**Screening crystals that contain vanadium to match a target bulk modulus**

In this example we had 14 crystals that contain vanadium and wanted to find one with a bulk modulus of 179 GPa, within 6 GPa. We calculated the bulk modulus with PET-MAD-S 1.6 in UPET, one candidate at a time. Before starting, we collected the formation energy of every candidate from earlier calculations, as shown in the following table.

| candidate | structure | formation energy (eV/atom) |
|---|---|---|
| VW3Si6Ge2 | Cm | -0.22 |
| V2SeS | P-6m2 | -0.79 |
| V3W5 | Im-3m | -0.12 |
| ZrVCN | P4/mmm | -1.00 |
| Ti4VN5 | Immm | -1.84 |
| VB2 | P6/mmm | -0.80 |
| V3InCu3Pd | P4mm | 0.02 |
| ScHfV2W2 | Imm2 | -0.02 |
| TaV2CN2 | P3m1 | -1.01 |
| VWSi3Ge | Cm | -0.24 |
| VMo3N4 | P2/m | -0.69 |
| Ti3VSi4 | Pm | -0.71 |
| Nb3V2CN4 | Amm2 | -1.14 |
| TaVGe | P3m1 | 0.07 |

Our choice was guided by earlier results for crystals that contain vanadium. In those, a higher formation energy had mostly come with a lower bulk modulus.

Our first calculation was for Nb3V2CN4, which gave 266 GPa. Since the value was too high, the next candidate needed a higher formation energy. We took VWSi3Ge (-0.24 eV/atom), which gave 181 GPa. Since this matched the target of 179 GPa closely enough, we had found the crystal we wanted.